### Which share of P replaced by As gives the lattice parameter b we want for AlIn5P6 (Pmm2)

The question for this entry: at which share of P replaced by As does the lattice parameter b of AlIn5P6 (Pmm2) reach 12.80 Å, within 0.01 Å? We answer it with r2SCAN calculations in VASP. Runs are possible only at 0, 33.3, 66.7, 83.3 and 100 %.

We start at 66.7 % and get 12.68 Å. Below target. To learn which way the value moves, we run at 33.3 % as well and obtain 12.51 Å.

Drawing a straight line through the last two points puts the target near 90 %. So we go to 83.3 %, which gives 12.77 Å. Right direction, too small a step. So we continue to 100 % and get 12.82 Å. Between the neighbouring settings 83.3 % and 100 % the result passes through 12.80 Å, but neither run lands within the tolerance. The nearest is 100 % with 12.82 Å. A straight line between the two results puts the crossing at about 93 %. No setting is found.